## Finding the right biaxial strain in the (001) plane for a target mean nearest-neighbour distance in Li2O (antifluorite)

For Li2O (antifluorite), I searched for the biaxial strain in the (001) plane that sets its mean nearest-neighbour distance to 1.970 Å, within 0.002 Å, using PET-OMAD-S in UPET. I could only run the calculations at -2, -1, 0, +1 and +2 %, so the answer has to come from those settings.

At 0 %, the result is 1.983 Å.

So far the value was too high. It is well established that stretching a crystal usually moves its atoms apart, so the next setting to try was -1 %, and it gave 1.971 Å.

That result lies within the tolerance, so two runs were all it took.